**Searching crystals that contain phosphorus for a given bulk modulus**

Among 8 crystals that contain phosphorus I want to find one with a bulk modulus of 80 GPa, within 4 GPa. The bulk modulus is computed with PET-MAD-S 1.6+D3(BJ) in UPET 0.3.1 for one candidate after another.

From earlier calculations I already know the formation energy of each candidate:

| candidate | formation energy (eV/atom) |
|---|---|
| AlGa2P3 (I-4m2) | −0.5852 |
| AlIn5P6 (Pm) | −0.4096 |
| AlIn2As2P (Cm) | −0.4494 |
| TaP (I4_1md) | −1.0613 |
| AlPSe2S2 (P-4) | −0.6228 |
| TaNbP2 (C2) | −1.1080 |
| AlIn2AsP2 (Cm) | −0.4443 |
| LiHgP (half-Heusler) | −0.3541 |

Earlier results tell me that, for crystals that contain phosphorus, the bulk modulus mostly goes down when the formation energy goes up. This guides which candidate I try next.

Starting with AlIn2AsP2, I get 68 GPa.

Since the value lies below the target, I choose a crystal with a lower formation energy. This is AlIn2As2P (−0.4494 eV/atom), which gives 65 GPa.

The rule of thumb does not hold for AlIn2As2P, whose result moved away from the target. Evidently the formation energy is not everything. The search goes on. Since the value lies below the target, I choose a crystal with a lower formation energy. This is AlGa2P3 (−0.5852 eV/atom), which gives 82 GPa.

This is close enough to the target of 80 GPa, so I stop here with this crystal after three runs.